### A search over the share of P replaced by As for a target volume per atom in Zn3Sn2PbP6 (P-4m2)

The question here is at which share of P replaced by As the volume per atom of Zn3Sn2PbP6 (P-4m2) reaches 23.14 Å³, within 0.10 Å³. Calculations with PET-MAD-S 1.6 in UPET 0.3.1 answer it. Since the calculations can only be done at 0, 33.3, 50, 83.3 and 100 %, the question really comes down to which of these settings gets closest.

At 83.3 %, the starting point, the result is 25.29 Å³. Too high so far. To see which way the value moves, a second run was made at 50 %, with the result 24.40 Å³. From the last two runs, a linear estimate gives about 3 %. Taking the nearest available setting, 0 %, the result is 23.13 Å³. That is within the tolerance, so the search stops here.

Below are all the runs described above, listed in the order I made them.

| share replaced (%) | volume per atom (Å³) |
|---|---|
| 83.3 | 25.29 |
| 50 | 24.40 |
| 0 | 23.13 |